## Finding a crystal of the required maximum zone-centre phonon frequency without LO shift among crystals of space group R3m

Runs with LDA in GPAW 26.7.0 are made on 14 crystals of space group R3m, one candidate at a time, to find one with a maximum zone-centre phonon frequency without LO shift of 143 cm⁻¹ to within 30 cm⁻¹.

For each candidate, the bulk modulus from previous calculations is listed below.

```
candidate  bulk modulus (GPa)
TiSi4C5                 217.3
GaAlAs2                  76.0
ZnHgTeSe                 53.8
GeSe                     55.4
AlBAs2                   95.4
Y2Ni2SiTe               105.0
GeTe                     48.6
CrAgTeSe                 67.3
B2PN                    234.3
AlInAs2                  67.6
ZnCdSeS                  70.2
Al2SbAs                  64.3
Al2AsP                   82.7
GaTlAsP                  67.3
```

As a guide: in earlier results for crystals of space group R3m, a higher bulk modulus usually came with a higher maximum zone-centre phonon frequency without LO shift. First up is TiSi4C5, which gives 897 cm⁻¹. Since that is too high, ZnHgTeSe is run next for its lower bulk modulus (53.8 GPa). It gives 182 cm⁻¹. Above target, hence a candidate with a lower bulk modulus: GeTe, with 48.6 GPa, giving 123 cm⁻¹. That is the one. Three runs in all.